## Matching a target density in ZnGeO3 (R-3) by varying the biaxial strain in the (10-10) plane

We want to find the biaxial strain in the (10-10) plane at which ZnGeO3 (R-3) has a density of 6.27 g/cm³, allowing a tolerance of 0.01 g/cm³. The calculations use PET-OMAD-S in UPET 0.3.1. The available settings for this search are -1, -0.5, 0, +0.5 and +1 %, so the answer has to be taken from these alone.

A first calculation at 0 % gives a value of 6.23 g/cm³. With the value too low, the choice of the next setting follows from the fact that stretching a crystal usually lowers its density. Accordingly, -1 % is tried next, and it yields 6.31 g/cm³. Drawing a straight line through the two most recent points gives roughly -0.50 % for the target. The closest setting we can use is -0.5 %, and it yields 6.27 g/cm³. The result is close enough to the target of 6.27 g/cm³, and the search stops after three runs.